We search for the biaxial strain in the (001) plane that brings the in-plane stress of KLaTi2O6 (P4/mmm) to 7.3 GPa ± 0.8 GPa. All runs use PET-OMat-S+D3(BJ) in UPET 0.3.1. The choice of setting is limited to -2.4, -1.2, +1.2 and +2.4 %.

First run: -2.4 %, giving -8.7 GPa.

The value so far is too low. Since more stretching needs more tensile stress, the next setting is -1.2 %. It gives -4.2 GPa.

A linear estimate from the last two runs puts the target near +1.9 %. We run at +2.4 %, the closest setting, and get 7.2 GPa.

That is close enough to 7.3 GPa. No further runs are needed.